# A search over the biaxial strain in the (11-20) plane for a wanted volume per atom of Zn3TeSeS (P3m1)

At which biaxial strain in the (11-20) plane does the volume per atom of Zn3TeSeS (P3m1) reach 25.22 Å³, within 0.07 Å³? This is answered by calculations with SevenNet-l3i5 in SevenNet. The possible settings for a run are limited to -3, -1.5, 0, +1.5 and +3 %, so the answer has to be found among these values.

Starting at -1.5 %, the result is 24.11 Å³. The present result is too low, and stretching a crystal usually gives it more volume. This points to 0 % as the next setting. There the value comes out at 24.45 Å³. A linear estimate from the last two points puts the target near +3.4 %, so the run is made at +3 %, the closest setting available, and gives 25.20 Å³. The result lies close enough to the target of 25.22 Å³, and the search stops after three runs.